We want the biaxial strain in the (001) plane at which ZrSi2O6 (C222) has an in-plane stress of 2.41 GPa, to within 0.20 GPa. The runs below use PBEsol in VASP 6.6.1. Only the settings -2.4, -1.2, +1.2 and +2.4 % can be used here, so any value in between has to be judged from these runs.

We start at -1.2 %. This gives -1.14 GPa. The current value is too low, and more stretching needs more tensile stress. This points to +2.4 % as the next setting. The run gives 2.33 GPa. This is acceptably close to the target of 2.41 GPa, so the search is complete.